Candidates: 9 crystals that contain tantalum. Wanted: a density of states near the Fermi level of 0.347 states/eV per atom, tolerance 0.010 states/eV per atom. The density of states near the Fermi level is computed candidate by candidate with rev-vdW-DF2 in VASP 6.6.1.

The table lists the mean atomic mass of all candidates, known beforehand.

```
candidate           mean atomic mass (u)
HfTa3Si4 (Pm)                      104.2
TaSi2C3 (Imm2)                      45.5
TaPtSe4 (P-3m1)                    115.3
Ta2Mo3 (C2/m)                      129.9
TaSi (rock salt)                   104.5
HfTaSnTe6 (P3m1)                   138.2
TiTaCN (R3m)                        63.7
TiTaTe2Se2 (P-6m2)                 107.0
Hf2TaTe3S3 (Cm)                    113.0
```

Among crystals that contain tantalum, a higher mean atomic mass mostly goes with a higher density of states near the Fermi level. This is known from earlier results. The search uses it to pick candidates.

The first candidate is TiTaTe2Se2. Its density of states near the Fermi level comes out as 0.782 states/eV per atom.

The result is above the target. TaSi2C3 has a lower mean atomic mass (45.5 u) and is tried next. It gives 0.217 states/eV per atom.

Drawing a straight line through the last two results gives a mean atomic mass of about 59.7 u. TiTaCN, at 63.7 u, is the nearest candidate left. Its result is 0.341 states/eV per atom.

The target was 0.347 states/eV per atom. This crystal meets it. No further candidates are needed.